**A crystal with a chosen density of states near the Fermi level among crystals that contain tungsten**

Aim: find which of 9 crystals that contain tungsten has a density of states near the Fermi level of 0.694 states/eV per atom, within 0.010 states/eV per atom. The density of states near the Fermi level is calculated with PW91 in PySCF, one candidate at a time. These calculations start from structures relaxed with another method, PBE. Each candidate's mean atomic mass is already available:

\begin{tabular}{lrr}
\hline
candidate & structure & mean atomic mass (u) \\
\hline
W2B & I4/mcm & 126.16 \\
WMo & CsCl type & 139.90 \\
WMo & Cmmm & 139.90 \\
TaW & Cmmm & 182.39 \\
WMo & Cmme & 139.90 \\
WMo & R-3m & 139.90 \\
WPb2 & P6\_222 & 199.41 \\
TaWMo2 & Heusler & 139.17 \\
WC2 & P6\_222 & 69.29 \\
\hline
\end{tabular}

Earlier data on crystals that contain tungsten: mean atomic mass and density of states near the Fermi level mostly rise together. So a higher mean atomic mass points to a higher density of states near the Fermi level. This guides the selection.

TaWMo2 is calculated first. The density of states near the Fermi level is 0.471 states/eV per atom. This is too low. The next choice is WPb2, whose mean atomic mass is higher, at 199.41 u. It gives 0.688 states/eV per atom. It matches 0.694 states/eV per atom within the tolerance. The search ends with this crystal.